### Biaxial strain in the (001) plane required for a target density in HfTiPb2O6 (I4/m)

This entry documents a search for the biaxial strain in the (001) plane at which HfTiPb2O6 (I4/m) attains a density of 9.32 g/cm³ (tolerance 0.02 g/cm³), using PBE in CP2K 2026.2. Results exist for the settings -1.6, -0.8, 0, +0.8 and +1.6 % only. Intermediate settings were not computed.

The run at 0 %, the first of the series, gives 9.17 g/cm³. As stretching a crystal usually lowers its density, and the value obtained so far was too low, the search continued with -1.6 %. The result was 9.33 g/cm³. This value lies within the tolerance of the target, and the search stops after two runs.